## Finding the biaxial strain in the (0001) plane that gives CaSb2O6 (P-31m) a chosen mean nearest-neighbour distance

The question: at which biaxial strain in the (0001) plane does the mean nearest-neighbour distance of CaSb2O6 (P-31m) reach 2.0291 Å, within 0.0020 Å? Calculations with PBEsol in Quantum ESPRESSO 7.5 answer it. Runs are available only at -4.5, -3, -1.5 and 0 %.

At 0 %, the first run yields 2.0509 Å.
At this point the value is too high. A known fact helps here: stretching a crystal usually moves its atoms apart. It points the search toward -1.5 %. The value for -1.5 % is 2.0397 Å.
By a linear estimate, the target lies at about -2.9 %. The nearest setting available is -3 %, which yields 2.0293 Å.
This meets the target within the tolerance. The search took three runs.